**The biaxial strain in the (010) plane required for a set density in Ge4Te2SeS (Pm)**

Exercise: at which biaxial strain in the (010) plane does the density of Ge4Te2SeS (Pm) reach 5.740 g/cm³, within 0.007 g/cm³? We answer this with PBEsol calculations in GPAW. Consider only -1.5, -1, -0.5 and 0 %, since runs at any other setting are not possible here.

The first run, at −0.5 %, gives 5.777 g/cm³.

With the value too high, the next setting is chosen on the side indicated by the fact that stretching a crystal usually lowers its density. This is 0 %, and the result is 5.736 g/cm³.

The value is accepted. In total, two runs were made.

An interpolation between the calculated points places an exact 5.740 g/cm³ at roughly −0.049 %.